For GaAs (zinc blende), the question is which share of Ga replaced by Al yields a density of 4.17 g/cm³ within 0.07 g/cm³. Calculations with CHGNet 0.3.0, carried out in the chgnet package, provide the answer. It should be kept in mind that the calculations were restricted to 0, 25, 50, 75 and 100 %.

The first run, at 100 %, gives 3.59 g/cm³. Starting from an end setting, the search obtained a value below the target, so only settings on the opposite side remain under consideration. Of these, 50 % is taken next and gives 4.32 g/cm³. The runs at 50 % and 100 % enclose the target. A calculation at 75 %, between them, gives 3.96 g/cm³. Between the adjacent settings 50 % and 75 %, the results enclose the target of 4.17 g/cm³, but each lies outside the tolerance, so no setting qualifies. The closest result, 4.32 g/cm³, comes from 50 %. A linear estimate puts the crossing at about 60 %.

The following table summarizes each of the runs described above, in order of execution.

```json
[
  {"share replaced (%)": 100, "density (g/cm³)": 3.59},
  {"share replaced (%)": 50, "density (g/cm³)": 4.32},
  {"share replaced (%)": 75, "density (g/cm³)": 3.96}
]
```